The task is to locate the biaxial strain in the (10-10) plane at which YScGa2O6 (P-3m1) reaches a band gap of 3.52 eV, with a tolerance of 0.02 eV. Calculations were done with r2SCAN in VASP. Runs are available only at -3, -1.5, 0, +1.5 and +3 %.

At 0 %, the starting point, the result is 3.29 eV. The result falls short of the target, and a single run cannot tell which way to move. At −3 %, the second run gives 3.51 eV. The result meets the target (3.52 eV) within tolerance. Search complete.